Tuning the volume per atom of WSiGe (Cmcm) by biaxial strain in the (010) plane

At which biaxial strain in the (010) plane does the volume per atom of WSiGe (Cmcm) come to 14.471 Å³, within 0.030 Å³? I settle this with r2SCAN calculations in VASP 6.6.1. I can run the calculations only at the following settings: -1, 0, +1 and +2 %.

I start at +2 %. The result is 14.709 Å³.

The result so far is too high. Since stretching a crystal usually gives it more volume, I move to 0 %, which gives 14.238 Å³.

From a straight line through the last two results, I expect the target near +1.0 %. At +1 %, the nearest setting I can use, the result is 14.471 Å³.

This is close enough to 14.471 Å³, so no further run is needed.